I want to find the biaxial strain in the (001) plane at which Ta (bcc) has an in-plane stress of -1.1 GPa, within 0.1 GPa. For this, I run CHGNet 0.3.0 calculations in the chgnet package. The protocol allows runs at -1, -0.5, +0.5 and +1 % and at no other settings.

I start at +1 %. The result is 1.2 GPa.

The last run left the value too high. Given that more stretching needs more tensile stress, the next setting should be +0.5 %. With it I get 0.6 GPa.

From a straight line through the last two results, I expect the target near -0.92 %. At -1 %, the nearest setting I can use, the result is -1.1 GPa.

This is close enough to -1.1 GPa, so no further run is needed.